**Matching a required effective electron mass within crystals that contain tin**

The question is which of 12 crystals that contain tin has an effective electron mass of 0.11 mₑ, within 0.02 mₑ. I calculate the effective electron mass with PBE+D3(BJ) in CP2K, one candidate at a time. Structural relaxation was done separately, with PBE, before the calculations reported here. From earlier calculations I already have the band gap of every candidate. They are listed here.

| candidate | structure | band gap (eV) |
|---|---|---|
| Mg4SiSnO8 | F-43m | 3.1 |
| SnSiO4 | P2_1 | 3.1 |
| ZnCdSn2O6 | R3 | 1.1 |
| SrSn2PbO6 | Amm2 | 1.2 |
| Si6GeSnO16 | Fmmm | 3.3 |
| Si2SnCO8 | C2 | 2.9 |
| SnC | R3m | 1.4 |
| CsKSnCl6 | F-43m | 2.5 |
| MgCdSn2O6 | R3 | 1.6 |
| Ga2Cd3SnO8 | Cm | 0.4 |
| SiGe2SnO8 | Pmmm | 1.3 |
| Al4Si2GeSnO14 | Cm | 2.9 |

Earlier results for crystals that contain tin show that those with a larger band gap mostly have a larger effective electron mass. I used this to guide the choice. For Mg4SiSnO8, the first candidate, I get 0.32 mₑ. Above the target, so next comes MgCdSn2O6, whose band gap is smaller at 1.6 eV. It gives 0.21 mₑ. The value lies above the target, which points to a smaller band gap. The next candidate is ZnCdSn2O6, with 1.1 eV, and it yields 0.16 mₑ. From the last two runs, a straight line reaches the target at a band gap of about 0.6 eV. I took Ga2Cd3SnO8 (0.4 eV), the nearest one left, and got 0.13 mₑ. That is within tolerance of the target, so this is the crystal the search was for.